### The Debye temperature of crystals of two elements: a screening for a specified value

This search aims to identify, among 10 crystals of two elements, one whose Debye temperature equals 432.02 K within 10.00 K. The Debye temperature of each candidate is computed individually with SevenNet-0 in SevenNet. The mean atomic mass is already known for each candidate and is listed in the following table.

| candidate | mean atomic mass (u) |
|---|---|
| CoGe2 (fluorite) | 68 |
| Si5C7 (Cm) | 19 |
| HfO2 (rutile) | 70 |
| SrCl2 (fluorite) | 53 |
| Ni2Mo (P6_3/mmc) | 71 |
| TaPt4 (I4/m) | 192 |
| Co5Pd (R32) | 67 |
| Mg3P2 (P-3m1) | 27 |
| AlAg (R-3m) | 67 |
| TaPd (R-3m) | 144 |

Among crystals of two elements, earlier results indicate that a higher mean atomic mass mostly goes with a lower Debye temperature. The search uses this as a guide.

The first candidate is Ni2Mo, with a calculated Debye temperature of 387.72 K. Because the result lies below the target, the choice falls on a crystal with a lower mean atomic mass, namely SrCl2 (53 u). The calculated value is 244.45 K. The value for SrCl2 lies further from the target than before, although the rule of thumb suggested otherwise. Factors other than the mean atomic mass therefore play a role. The search is continued. Since the value falls short of the target, the next candidate should have a lower mean atomic mass. The calculation for Si5C7, whose mean atomic mass is 19 u, gives 860.89 K. On a linear estimate from the last two results, the target corresponds to a mean atomic mass of about 43 u. The nearest remaining candidate is Mg3P2, with 27 u. It gives 437.68 K. With this result inside the tolerance, the search identifies this crystal as the one sought.